### HfSiO4 (R-3m): choosing the biaxial strain in the (0001) plane to reach a given strain normal to the plane

To find the biaxial strain in the (0001) plane that gives HfSiO4 (R-3m) a strain normal to the plane of -1.40 % within 0.20 %, I ran a series of PET-MAD-S 1.6 calculations with UPET 0.3.1. Only a fixed set of settings could be run, namely -1.5, -0.75, +0.75 and +1.5 %.

At +0.75 %, the first calculation yielded -0.92 %. It is known that a crystal that is stretched in a plane usually gets thinner across it. Because the current value was too high, this pointed to +1.5 % as the next setting, and the run there gave -1.81 %. This search found no suitable setting. For the neighbouring settings +0.75 % and +1.5 %, the results lie on either side of -1.40 %, each outside the tolerance. I take +1.5 %, at -1.81 %, as the closest, and linear interpolation suggests about +1.15 %.